Problem: find the strain along [100] under uniaxial stress for which the maximum atomic spin moment of BaSrRu2O6 (Amm2) is 0.219 μB, within 0.010 μB. Method: calculations with PBE, carried out in Quantum ESPRESSO. Keep in mind that the crystal can be computed at 0, +1, +2 and +3 % only.

A first run is made at 0 %, and it gives 0.274 μB. Next comes +2 %, which gives 0.001 μB. It is chosen because the first run, made at the extreme setting, gave a value that was too high, so only settings on the opposite side are left to try.

With the target somewhere between the results at 0 % and +2 %, the next setting is +1 %, lying between them. This gives 0.223 μB. No more runs are needed, since this result is within the tolerance of the target. The exact value of 0.219 μB would lie at about +1.02 %, by interpolation between the runs.